Which of 12 crystals that contain indium has a volume per atom of 13.871 Å³, within 0.800 Å³? The volume per atom is calculated with r2SCAN+rVV10 in VASP 6.6.1, one candidate at a time.

Each candidate's mean atomic mass, known beforehand, is given below.

| candidate | mean atomic mass (u) |
|---|---|
| InAgSe2 (P-4m2) | 95.16 |
| Ga2InSbAs2 (Imm2) | 87.64 |
| Ga3InSb3As (P3m1) | 95.52 |
| In4TeSe2S (P3m1) | 97.11 |
| Al3InB2N6 (Cm) | 25.12 |
| InBN2 (Aem2) | 38.41 |
| GaInTe2 (P4/mmm) | 109.94 |
| AlIn3P4 (P3m1) | 61.92 |
| InF (rock salt) | 66.91 |
| GaInSe2 (P6_3mc) | 85.62 |
| InN (rock salt) | 64.41 |
| GaInTe2 (P6_3mc) | 109.94 |

In earlier results for crystals that contain indium, mean atomic mass and volume per atom mostly rise together. A candidate with a higher mean atomic mass is therefore expected to have a larger volume per atom.

Starting with Ga2InSbAs2 gives 26.249 Å³.

Since the value is too high, InBN2 is tried next for its lower mean atomic mass of 38.41 u. It gives 11.215 Å³.

The last result is too low. A higher mean atomic mass points to InN (64.41 u), which gives 12.533 Å³.

Below the target. InF has a higher mean atomic mass, 66.91 u, and gives 20.101 Å³.

The search for 13.871 Å³ ends without a match. Results so far and the search rule point to a mean atomic mass between 64.41 u and 66.91 u. None of the remaining candidates lies there. Of all four runs, the one for InN came closest, at 12.533 Å³.